### Looking for the biaxial strain in the (001) plane that gives In4SeS3 (P1) the wanted strain normal to the plane

Looking for the biaxial strain in the (001) plane that puts the strain normal to the plane of In4SeS3 (P1) at 0.83 % to within 0.07 %, using PBE+D3(BJ) calculations in VASP. The available settings are limited to -1.5, -0.75, +0.75 and +1.5 %, and the answer must be sought among these.

First run at +1.5 %: -0.62 %.

With the value too low and knowing that a crystal that is stretched in a plane usually gets thinner across it, we step over to -0.75 %. That run gives 0.37 %.

The linear estimate says about -1.80 %. We ran the nearest available setting, -1.5 %, and got 0.78 %.

This falls within the tolerance of the target, and the search ends after three runs.